Searching crystals that contain cadmium for a given maximum zone-centre phonon frequency without LO shift

So we have 12 crystals that contain cadmium to pick from. Target maximum zone-centre phonon frequency without LO shift: 517.55 cm⁻¹, tolerance 10.00 cm⁻¹. Calculations are PET-OMat-S+D3(BJ) in UPET, one crystal at a time. Earlier calculations gave the bulk modulus for every candidate. The table lists them.

```
candidate     structure  bulk modulus (GPa)
MgZnCd2Te4         P3m1                  41
CdS         zinc blende                  58
ZnCd3SeS3           R3m                  60
Zn3CdO4            Pmm2                 124
CdS            wurtzite                  58
CdSe        zinc blende                  50
Cd4TeSe2S            Pm                  49
Cd4TeS3           P-4m2                  53
V2Cd2O7           Fd-3m                 173
KCdP             P4/nmm                  35
MgCdSn2As4          I-4                  51
Ga2CdPbAs4        I-42m                  55
```

For crystals that contain cadmium, a higher bulk modulus mostly goes with a higher maximum zone-centre phonon frequency without LO shift. That is what earlier results show. So it guides our choice.

The first run is Cd4TeSe2S, and it gives 263.18 cm⁻¹. The value is too low, so we move to a higher bulk modulus. We take Zn3CdO4 (124 GPa) and get 519.99 cm⁻¹. That does it. The value for Zn3CdO4 is 519.99 cm⁻¹, within range of 517.55 cm⁻¹.